We need the biaxial strain in the (10-10) plane that brings the in-plane stress of AlN (wurtzite) to 2.016 GPa, within 0.400 GPa. Runs are made with CHGNet 0.3.0+D3(BJ) in the chgnet package. Runs are possible at -1.6, -0.8, +0.8 and +1.6 % only.

Run 1 at -0.8 % gives -1.954 GPa. Current result: too low. From physics, more stretching needs more tensile stress. So the search moves to +1.6 %. Result: 4.659 GPa. A linear estimate puts the target near +0.64 %. The run at +0.8 %, the nearest available, gives 1.944 GPa. That meets the target. +0.8 % gives 1.944 GPa. The search took three runs.